**Finding the biaxial strain in the (0001) plane that gives GeTe (R3m) the wanted minimum optical phonon frequency**

Using CP2K with LDA, I searched for the biaxial strain in the (0001) plane at which the minimum optical phonon frequency of GeTe (R3m) comes to 101 cm⁻¹, within 1 cm⁻¹. The runs are limited to the following settings: -2.4, -1.6, -0.8 and 0 %.

First run at 0 %: 84 cm⁻¹. The value from the first run is too low, and that run used the end setting of the range. So the only settings worth trying are on the opposite side. With −0.8 % the result is 94 cm⁻¹. A linear estimate gives about −1.36 %. The closest available setting is −1.6 %, with 101 cm⁻¹. That meets the target of 101 cm⁻¹ within the tolerance. The search is finished.